For In2AsP (P3m1), the biaxial strain in the (0001) plane is varied until the calculated density equals 5.033 g/cm³ within 0.010 g/cm³. All runs use PET-OMat-S+D3(BJ) in UPET 0.3.1. Calculations are available only at the settings 0, +1, +2 and +3 %.

A first calculation at 0 % gives a value of 5.150 g/cm³. At this stage the value was too high. It is known that stretching a crystal usually lowers its density. The search therefore turned to +2 %, and the result was 5.007 g/cm³. Since the results at 0 % and +2 % fall on opposite sides of the target, a run at +1 %, which lies between them, comes next. It yields 5.078 g/cm³. The search ends without a suitable setting. The target of 5.033 g/cm³ falls between the results for the neighbouring settings +1 % and +2 %, yet both lie outside the tolerance. The nearest result is that of +2 %, at 5.007 g/cm³, and linear interpolation places the target at about +1.6 %.